At which biaxial strain in the (0001) plane does the density of As (R-3m) come to 5.96 g/cm³, within 0.01 g/cm³? I answered this with calculations using PET-OMat-S+D3(BJ) in UPET 0.3.1. Only -1.2, 0, +1.2 and +2.4 % can be used as settings.

I started at 0 %, which gives 5.89 g/cm³. I found the value to be too low. As stretching a crystal usually lowers its density, the next setting to try was −1.2 %, and it gave 5.96 g/cm³. This is within the tolerance of the target, so I stopped the search here.